We used MACE 0.3.16 with MACE-MPA-0 to work out which strain along [100] under uniaxial stress gave ScGa2InN4 (Pm) a density of 5.45 g/cm³, allowing 0.01 g/cm³ either way. Only the settings 0, +1.5, +3 and +4.5 % are admissible for the calculations.

The first run, at +4.5 %, gave 5.36 g/cm³. At this point the value was too low. We knew that stretching a crystal usually lowers its density, so we moved to +3 %, which gave 5.41 g/cm³. Going by a straight line through the two latest results, the target sat at roughly +1.8 %. The closest setting on offer was +1.5 %, which came out at 5.45 g/cm³. This result was close enough to the target of 5.45 g/cm³, and the search ended after three runs.